We seek the thickness of a film with (10-10) faces at which the band gap of CdTe (wurtzite) reaches 1.668 eV within 0.030 eV, using calculations with r2SCAN in GPAW. Computations were restricted to 4, 7.9, 11.9 and 15.8 Å.

We start at 15.8 Å, which gives 1.546 eV. The first run used an extreme setting and gave a value below the target, so only settings on one side remain. The next is 7.9 Å, which gives 1.789 eV.

The target lies between the results at 7.9 Å and 15.8 Å, so the next run is at 11.9 Å, between them. It gives 1.651 eV. At 11.9 Å, the result of 1.651 eV meets the target. The search took three runs.